We have 15 films with (0001) faces and want the one whose ionisation energy is 5.5 eV, give or take 0.2 eV. Each candidate is calculated separately with PBE in Quantum ESPRESSO. From earlier calculations we already know the band gap of each candidate:

```
candidate,crystal structure,film,band gap (eV)
SrCd2P2(0001),–,"15 Å, Cd at the surface",0.68
AlN(0001),P6_3/mmc,8.4 Å,3.25
SiO2(0001),P3_121,11.0 Å,3.69
Si(0001),P6_3/mmc,"6.3 Å, H-capped",1.22
MgSnO3(0001),R-3,14.3 Å,2.78
ScIn3O6(0001),–,"10 Å, Sc at the surface",1.94
Al5In2N7(0001),–,"15 Å, In at the surface",0.35
LuF3(0001),P-3c1,6.8 Å,6.61
SnO2(0001),P3_121,6.4 Å,1.43
TlMo3Te3(0001),P6_3/m,9.2 Å,0.19
Si3N4(0001),–,"7 Å, N at the surface",1.88
Si15As2N18(0001),–,"7 Å, As at the surface",1.16
TiZnO3(0001),R-3,18.8 Å,3.16
MgZnSn2O6(0001),–,"10 Å, Zn at the surface",2.49
GeSn(0001),R-3m,"21.5 Å, H-capped",0.00
```

What helps in picking candidates is that, for films with (0001) faces, earlier results mostly pair a larger band gap with a higher ionisation energy.

First up is GeSn(0001), with an ionisation energy of 4.6 eV. The result is below the target, so I moved to a crystal with a larger band gap, namely SrCd2P2(0001) (0.68 eV). That gives 4.2 eV. So SrCd2P2(0001) didn't follow the trend. Its result is further off, and the band gap is evidently not all that counts. We are below the target, so I chose ScIn3O6(0001), which has a larger band gap (1.94 eV). The calculation gives 6.4 eV. Fitting a straight line to the last two results gives a band gap of about 1.42 eV. The remaining candidate closest to that is SnO2(0001) (1.43 eV), and it comes out at 8.0 eV. The result for SnO2(0001) moved away from the target. The band gap is a guide here, not the whole story. To bring the value down, the next candidate needs a smaller band gap. That is Si15As2N18(0001), with 1.16 eV, which gives 5.3 eV. So this crystal is the one, found after five runs.